# The Fermi velocity of crystals that contain copper: selecting a candidate with a desired value

The search covers 13 crystals that contain copper, of which one with a Fermi velocity of 10.26 ×10⁵ m/s, to within 0.30 ×10⁵ m/s, is required. Each candidate is calculated individually with PBE in GPAW.

The table below lists the mean nearest-neighbour distance of each candidate, taken from earlier calculations.

| candidate | structure | mean nearest-neighbour distance (Å) |
|---|---|---|
| MnCoCuPb | F-43m | 2.697 |
| InCuAg2 | P3m1 | 2.798 |
| Al2Cu | P-3m1 | 2.578 |
| CuPt | P4/mmm | 2.672 |
| NiCu3 | Cmmm | 2.543 |
| GaCuTeSe | P4/mmm | 2.739 |
| TiCoCuRu | P4mm | 2.551 |
| GaCuS2 | P3m1 | 2.287 |
| Cu3Si | Fm-3m | 2.516 |
| NbAlCuAg | P4mm | 2.672 |
| CuW | R-3m | 2.707 |
| Co3Cu | Cu3Au type | 2.516 |
| Cu2AgSn | Heusler | 2.764 |

Among crystals that contain copper, a larger mean nearest-neighbour distance has in earlier results mostly gone together with a higher Fermi velocity. The search draws on this tendency.

NbAlCuAg is calculated first and gives 6.20 ×10⁵ m/s.

Since the value falls short of the target, the next candidate should have a larger mean nearest-neighbour distance. The choice falls on InCuAg2 (2.798 Å), which gives 10.39 ×10⁵ m/s.

InCuAg2, at 10.39 ×10⁵ m/s, satisfies the target of 10.26 ×10⁵ m/s, so no further candidates need be calculated.